At which strain along [0001] under uniaxial stress does InAu4Bi (R3) reach a transverse strain of 1.217 %, within 0.100 %? I worked this out with LDA calculations in SIESTA. Only -3, -1.5, +1.5 and +3 % are available as settings for these runs.

Starting at +3 %, the calculation gave −1.149 %. With the current value too low, and given that a crystal that is stretched in one direction usually shrinks across it, the sensible next step was +1.5 %. It produced −0.575 %. The last two runs, joined by a straight line, point to roughly −3.2 %. I used −3 %, the closest available, and it gave 1.275 %. Since that falls inside the tolerance, no further runs were needed. In total it took three runs.